### Crystals that contain calcium: which one has the wanted band gap

The target is a band gap of 1.2 eV, with a tolerance of 0.1 eV. There are 8 crystals that contain calcium to choose from. Each band gap comes from an r2SCAN calculation in GPAW. The following values of the formation energy were calculated earlier. There is one per candidate.

```
candidate	formation energy (eV/atom)
CaCd2 (P6/mmm)	-0.36
CaAs3 (C2/m)	-0.68
Ca2CdH6 (I4/mmm)	-0.31
CaZn10Cd (P6/mmm)	-0.06
CaTiO3 (Imma)	-3.41
Ca4Te3Se (P-4m2)	-1.74
CaGa2 (P6/mmm)	-0.56
Ca4Bi2O (I4/mmm)	-1.72
```

Among crystals that contain calcium, a higher formation energy usually goes with a smaller band gap. The search uses this to pick the next candidate.

Candidate one is CaAs3. Its calculated band gap is 0.0 eV. The value is too low. The next crystal, Ca4Te3Se, has a lower formation energy of -1.74 eV/atom. The result is 3.0 eV. The last result is too high. A higher formation energy should help, so Ca4Bi2O (-1.72 eV/atom) is calculated. It gives 1.2 eV. This crystal is the one that was searched for.